We want to find the biaxial strain in the (001) plane at which InP (zinc blende) has a strain normal to the plane of -2.2 %, within 0.2 %. The runs are done with PBE+D4 in VASP 6.6.1. Keep in mind that calculations are available only at -2, -1, +1 and +2 %, so the answer has to be one of these settings.

The calculation at -2 % comes out at 2.2 %. So far the result is too high. Recall that a crystal that is stretched in a plane usually gets thinner across it. Following that, we try +1 % next and obtain -1.1 %. The linear estimate through the last two runs is about +2.0 %. At +2 %, the nearest setting available, the result is -2.3 %. The result lies within the tolerance, and we are done.

The following table gathers every run from the steps above, in the order they were made.

| strain (%) | normal strain (%) |
|---|---|
| -2 | 2.2 |
| 1 | -1.1 |
| 2 | -2.3 |